### Band gap across crystals of three elements: progress toward a match

Our aim was to identify, among 8 crystals of three elements, a crystal with a band gap of 2.1 eV to within 0.2 eV. Each candidate's band gap was calculated in turn with GLLB-SC in GPAW. The structures used here were relaxed beforehand with LDA.

We started from the known mean atomic mass of all candidates, given in the table below.

| candidate | mean atomic mass (u) |
|---|---|
| TiSi2O6 (C222) | 22.2 |
| ZnSnP2 (I-42d) | 61.5 |
| Ge2SiN4 (Pm) | 32.8 |
| Y2InN3 (P-3m1) | 55.8 |
| Cs2TeCl6 (Fm-3m) | 67.3 |
| GeSnTe2 (Cm) | 111.6 |
| CaHfO3 (Pnma) | 53.3 |
| Ga2AsP (Pm) | 61.3 |

For crystals of three elements, previous results indicate that the band gap tends to be smaller where the mean atomic mass is higher, and the choice of the next candidate followed this trend.

The search opened with ZnSnP2, which gave 1.8 eV.

With the value below the target, we moved to Y2InN3, whose mean atomic mass of 55.8 u is lower, and found 2.2 eV.

That matches the target of 2.1 eV, and the search was complete.